## Searching crystals that contain bismuth for a wanted formation energy

The task is to find, among 11 crystals that contain bismuth, one with a formation energy of 0.121 eV/atom within 0.010 eV/atom. Each candidate is calculated in turn with r2SCAN+rVV10 in VASP 6.6.1. From earlier calculations, the candidates have the volumes per atom shown in the table.

| candidate | structure | volume per atom (Å³) |
|---|---|---|
| GeBi3SbS7 | P3m1 | 24.644 |
| PbBiSbSe4 | R3m | 28.440 |
| Bi4SeS | P-3m1 | 30.028 |
| Bi3SbTe3SeS2 | Cm | 30.599 |
| Ni2Bi2Se3S3 | R3 | 21.873 |
| BiSb3Te2Se4 | Cm | 29.542 |
| GeBiSb3Se7 | P3m1 | 26.691 |
| CaZnGeBi2 | P-6m2 | 30.154 |
| AlBiSb2 | P-4m2 | 35.588 |
| ScGe3BiTe6 | R3m | 29.671 |
| Zn3Bi2S2Cl8 | C2/m | 23.595 |

Earlier results for crystals that contain bismuth show that those with a larger volume per atom mostly have a higher formation energy. This guides the choice of the next candidate.

Starting with Ni2Bi2Se3S3, the result is -0.284 eV/atom. The result lies below the target, so GeBiSb3Se7, whose volume per atom is larger at 26.691 Å³, is tried. It gives -0.289 eV/atom. With GeBiSb3Se7, the result moved away from the target, which the rule of thumb did not predict. Volume per atom is not everything, and the search continues. To bring the value up, Bi3SbTe3SeS2 is taken next, since its volume per atom is larger (30.599 Å³). The result is -0.311 eV/atom. The result for Bi3SbTe3SeS2 moved away from the target, against the rule of thumb, so volume per atom is not all that counts. The search continues. To bring the value up, AlBiSb2 is taken next, since its volume per atom is larger (35.588 Å³). The result is 0.121 eV/atom. That matches the target of 0.121 eV/atom, and the search stops after four runs.